### Finding a crystal with a chosen transverse speed of sound among crystals that contain arsenic

We calculate the transverse speed of sound of 11 crystals that contain arsenic one by one with r2SCAN+rVV10 in VASP 6.6.1 until one reaches 3.185 km/s within 0.050 km/s. The mean atomic mass of each candidate is already known and appears in the following table.

| candidate | mean atomic mass (u) |
|---|---|
| In4AsP3 (P-43m) | 78 |
| GaIn3As4 (Pmm2) | 89 |
| BAsO4 (I-4) | 25 |
| GaIn3As4 (P-43m) | 89 |
| In3As2P (I-4m2) | 88 |
| Al3As2P (I-4m2) | 44 |
| Al3AsP2 (P3m1) | 36 |
| Ga3As2P (I-4m2) | 65 |
| TiAs (rock salt) | 61 |
| PbAs2O6 (P-31m) | 50 |
| Al3SbAs2 (I-4m2) | 59 |

Earlier results for crystals that contain arsenic show that those with a higher mean atomic mass mostly have a lower transverse speed of sound. This guides the choice of candidates.

We calculate In4AsP3 first and obtain 2.559 km/s. We continue with Al3SbAs2, whose mean atomic mass is lower at 59 u, because the last result is too low. This yields 3.161 km/s. With this value within the tolerance, the search has found its crystal after two runs.